Calculations with LDA, performed in GPAW 26.7.0, were used to establish at which pressure the mean nearest-neighbour distance of BiClO (P4/nmm) came to 2.521 Å within a tolerance of 0.002 Å. The calculations were restricted to 0, 2, 4 and 6 GPa, and no other settings were available.

Starting at 6 GPa, the calculation gave a value of 2.499 Å. The current value was too low, and because pressure usually brings the atoms closer together, the search turned to the side this implied. At 4 GPa the result was 2.510 Å. A linear estimate put the target at approximately 2.0 GPa. The closest setting that could be used was 2 GPa, where the result was 2.521 Å. This met the target of 2.521 Å within the tolerance, and no further runs were made.

The following table records every run in the sequence in which it was carried out.

```
pressure (GPa)	mean nearest-neighbour distance (Å)
6	2.499
4	2.510
2	2.521
```